PBEsol calculations in VASP, done one candidate at a time, are used to find which of 13 crystals of space group P-4m2 has a transverse speed of sound within 0.100 km/s of 3.256 km/s.

The table below gives the volume per atom for each candidate, taken from earlier calculations.

```
candidate   volume per atom (Å³)
Cd4Te3Se                  32.653
AlAgTe2                   29.939
Mg3HgS4                   23.225
InBAs2                    20.079
Zr2AlSb3                  22.068
GaAlAs2                   22.817
NbSi3C4                   11.267
SiSnC2                    12.882
Zn3HgSe4                  23.925
Ga3InSb4                  30.085
Nb2Fe2SbAs                15.982
Cd3HgS4                   24.981
HgCdSe2                   28.634
```

For crystals of space group P-4m2, earlier results suggest that the transverse speed of sound is mostly lower where the volume per atom is larger. We use this as a guide.

1. Starting with NbSi3C4, we obtain 4.760 km/s.
2. The result lies above the target, so we pick InBAs2, whose volume per atom of 20.079 Å³ is larger. Its result is 2.768 km/s.
3. From a straight line through the two most recent results, the target corresponds to a volume per atom of about 17.920 Å³. The closest remaining crystal is Nb2Fe2SbAs (15.982 Å³), with a result of 3.311 km/s.

With this result inside the tolerance, the search stops here, after three runs.